Among 12 crystals that contain niobium, one was sought with a density of states near the Fermi level of 0.46 states/eV per atom, within 0.02 states/eV per atom. The PW91 calculations, run in FLEUR, took one candidate at a time. The calculations started from structures that had already been relaxed with PBEsol. The known mean atomic mass of the candidates is shown in the following table.

| candidate | structure | mean atomic mass (u) |
|---|---|---|
| TaNbRh6 | P4/mmm | 111 |
| NbSF2 | P4/mmm | 41 |
| NbAl3 | I4/mmm | 43 |
| TiNbAl2Rh4 | Pmm2 | 76 |
| NbVCN | P3m1 | 42 |
| NbRu2Mo | P4mm | 98 |
| NbMo3C2N2 | Pmm2 | 54 |
| HfNbC2 | P4/mmm | 74 |
| Ti2NbN3 | P-3m1 | 38 |
| NbW | Cmm2 | 138 |
| ZrNbCN | P3m1 | 53 |
| TiNbGe2 | Cmmm | 72 |

The choice of candidates drew on a pattern seen earlier in crystals that contain niobium: where the mean atomic mass was higher, the density of states near the Fermi level was mostly higher as well.

1. First came NbRu2Mo, and its density of states near the Fermi level turned out to be 1.13 states/eV per atom.
2. Too high, and the search moved to a lower mean atomic mass, choosing Ti2NbN3 (38 u), which gave 0.46 states/eV per atom.

This was the crystal in question, since its value lay within the tolerance of the target.